Which of 9 crystals of space group P4mm that contain oxygen has a band gap of 3.376 eV, within 0.100 eV? To find out, the band gap is calculated for one candidate at a time with G0W0@PBE in ABINIT. Before these calculations, the crystal structures had been relaxed with a different method, namely PBE. We already have the mean atomic mass for all candidates, and it is listed below.

<table>
<tr><th>candidate</th><th>mean atomic mass (u)</th></tr>
<tr><td>BaSnO2</td><td>72.01</td></tr>
<tr><td>SnPbO3</td><td>74.78</td></tr>
<tr><td>TiGeO3</td><td>33.70</td></tr>
<tr><td>BaTiO3</td><td>46.64</td></tr>
<tr><td>SrZrO3</td><td>45.37</td></tr>
<tr><td>CaTiO3</td><td>27.19</td></tr>
<tr><td>TiPbSO2</td><td>63.83</td></tr>
<tr><td>MgTiO3</td><td>24.03</td></tr>
<tr><td>KNbSO2</td><td>39.21</td></tr>
</table>

The choice of candidates is guided by what earlier results show for crystals of space group P4mm that contain oxygen, namely that those with a higher mean atomic mass mostly have a smaller band gap.

1. The search begins with SrZrO3, which yields 4.955 eV.
2. Since the value lies above the target, we turn to a crystal with a higher mean atomic mass, namely BaSnO2 with 72.01 u, and obtain 1.689 eV.
3. If the last two results are joined by a straight line, the target falls at a mean atomic mass of about 58.25 u. The nearest candidate still available is TiPbSO2, at 63.83 u, with a result of 2.382 eV.
4. Drawing a straight line through the two latest results, we expect the target near a mean atomic mass of 52.10 u. The closest remaining candidate is BaTiO3 (46.64 u), which yields 3.326 eV.

This crystal is therefore the one the search was looking for.